### Matching a wanted quasiparticle mass enhancement within a set of crystals that contain ruthenium

Among 10 crystals that contain ruthenium, we look for one with a quasiparticle mass enhancement of 1.228, to within 0.030. Calculations use PBEsol+DMFT in w2dynamics, one candidate per run. All structures used here come from a prior relaxation with r2SCAN. DMFT describes the paramagnet at 600 K. Earlier calculations give the following values of maximum instantaneous d-shell moment for the candidates:

| candidate | max. instantaneous moment of a d shell (μB) |
|---|---|
| IrRu (R-3m) | 1.587 |
| Al2CuRu (Cmme) | 1.389 |
| SrRuO3 (I4/mcm) | 1.845 |
| Sc3Al3Ga2Ru (P-62m) | 1.421 |
| Al8Pt7Ru (Pm-3m) | 1.376 |
| Zr2RuN3 (P-3m1) | 1.303 |
| IrRu3O8 (Immm) | 1.797 |
| RhRu (WC type) | 1.617 |
| RuS2 (rutile) | 1.472 |
| IrRu (WC type) | 1.591 |

For crystals that contain ruthenium, earlier results show that the quasiparticle mass enhancement is mostly larger where the maximum instantaneous d-shell moment is larger. We let this guide the search.

The first candidate is Al2CuRu, with a quasiparticle mass enhancement of 1.144.

Because the result is too low, Sc3Al3Ga2Ru is calculated next. Its maximum instantaneous d-shell moment of 1.421 μB is larger, and it yields 1.029.

The result for Sc3Al3Ga2Ru moved away from the target, against the rule of thumb, so the maximum instantaneous d-shell moment is not all that counts. The search goes on. Because the result is too low, RuS2 is calculated next. Its maximum instantaneous d-shell moment of 1.472 μB is larger, and it yields 1.081.

A straight line through the last two results puts the target at a maximum instantaneous d-shell moment of about 1.616 μB. Of the remaining candidates, RhRu comes closest, with 1.617 μB, and gives 1.213.

This is the crystal we were looking for, so the search ends here.